Task: pick out, from 9 crystals that contain magnesium, one with a band gap of 1.79 eV (within 0.09 eV). The band gap comes from LAK runs in VASP 6.6.1, one crystal per run.

The table shows the formation energy for every candidate, taken from earlier calculations.

```
candidate	formation energy (eV/atom)
MgZn3Se4 (Pmm2)	-1.0334
Mg3ZnS4 (P4/mmm)	-1.4126
MgCuN (half-Heusler)	-0.0445
MgZnO2 (R3m)	-2.3609
Mg6Te5Se (C2/m)	-0.8510
Mg3As2 (P-3m1)	-0.6203
BaMgSi (P4/nmm)	-0.3996
Li5Mg3 (Cmmm)	-0.0305
MgAl2C2 (P-3m1)	-0.1769
```

We use a rule from earlier results for crystals that contain magnesium. A higher formation energy usually comes with a smaller band gap. This guides the choice.

Our first choice is MgCuN. The calculation gives 0.00 eV.

The value falls short. We choose Mg3ZnS4 next, since its formation energy, −1.4126 eV/atom, is lower. It gives 1.76 eV.

This crystal meets the target of 1.79 eV. The search is complete.